### Screening crystals of three elements by Debye temperature

To find a crystal with a Debye temperature of 156 K (within 30 K) among 10 crystals of three elements, I ran PBE calculations in the unnamed code, one candidate after another. Here are the volumes per atom of the candidates, as known from previous calculations:

```
candidate,structure,volume per atom (Å³)
Be3CoO4,I-42m,8.1
MnCdTe2,I-42d,33.9
MgZn2O3,P3m1,12.3
Ti2Nb3N5,R-3m,10.3
Ga3In2Sb5,C2,32.5
AgReO4,I4_1/a,15.1
TiGeO3,cubic perovskite,11.7
WMo3N4,C2/m,10.1
AlPO4,I-4,16.1
TiSi3O8,P2/m,8.7
```

Among crystals of three elements, a larger volume per atom usually goes with a lower Debye temperature, at least in earlier results. That steered which candidates I picked.

For WMo3N4, the first candidate, the Debye temperature came out as 698 K. Since the result is above the target, I picked Ga3In2Sb5, whose volume per atom is larger, at 32.5 Å³. It came out at 221 K. With the result too high, I turned to MnCdTe2, which has a larger volume per atom (33.9 Å³), and obtained 160 K. So this is the crystal in question, and the search ended after three runs.